Determination of the share of S replaced by Te yielding a specified density for SrS (rock salt)

For SrS (rock salt), the share of S replaced by Te that brings the density to 3.73 g/cm³ within 0.06 g/cm³ was sought through calculations with PET-OMAD-S in UPET 0.3.1. No settings other than 0, 25, 50, 75 and 100 % can be used in the calculations.

The first run, at 50 %, gave 4.40 g/cm³.
The result exceeds the target. Since one run cannot indicate the direction, a further run was made at 75 %, which yielded 4.69 g/cm³.
The change moved away from the target. A run at 25 %, on the opposite side, gave 4.08 g/cm³.
Continuing in the same direction, a run was made at 0 %, which yielded 3.74 g/cm³.
With this, the target was reached to within the tolerance after four runs in total.

In the following table, each run is listed in the order of its execution.

\begin{tabular}{lr}
\hline
share replaced (\%) & density (g/cm³) \\
\hline
50 & 4.40 \\
75 & 4.69 \\
25 & 4.08 \\
0 & 3.74 \\
\hline
\end{tabular}